### Picking a crystal with a set net spin moment per atom from films with (100) faces that contain platinum

Calculations with PBE, run in the unnamed plane-wave code, are made one candidate at a time to find which of 8 films with (100) faces that contain platinum reaches a net spin moment per atom of 0.48 μB, within 0.06 μB.

The table lists the mean nearest-neighbour distance of each candidate, taken from earlier calculations.

<table>
<tr><th>candidate</th><th>crystal structure</th><th>film</th><th>mean nearest-neighbour distance (Å)</th></tr>
<tr><td>Ni2CuPt(100)</td><td>–</td><td>9 Å, Cu at the surface</td><td>2.5200</td></tr>
<tr><td>Fe2Co3Pt(100)</td><td>–</td><td>8 Å, Pt at the surface</td><td>2.4416</td></tr>
<tr><td>NiPt(100)</td><td>C2/m</td><td>13.1 Å</td><td>2.5969</td></tr>
<tr><td>VCrPt4(100)</td><td>C2/m</td><td>12.6 Å</td><td>2.6720</td></tr>
<tr><td>Ni3Pt(100)</td><td>C2/m</td><td>4.2 Å</td><td>2.4914</td></tr>
<tr><td>Ni2PdPt(100)</td><td>–</td><td>9 Å, Pd at the surface</td><td>2.5579</td></tr>
<tr><td>Fe3Co2Pt(100)</td><td>P2/m</td><td>19.0 Å</td><td>2.4560</td></tr>
<tr><td>Ni2PtRu(100)</td><td>–</td><td>9 Å, Ru at the surface</td><td>2.5565</td></tr>
</table>

Earlier results for films with (100) faces that contain platinum show that those with a larger mean nearest-neighbour distance mostly have a smaller net spin moment per atom. This guides the choice of candidates.

Calculating Fe2Co3Pt(100) first gives a net spin moment per atom of 1.89 μB.

The result lies above the target. The next candidate therefore has a larger mean nearest-neighbour distance: NiPt(100), at 2.5969 Å, which gives 0.57 μB.

To bring the value down, the search moves to a larger mean nearest-neighbour distance. With 2.6720 Å, VCrPt4(100) is chosen, and it gives 0.44 μB.

This is the crystal that was sought, and no further candidates need to be checked.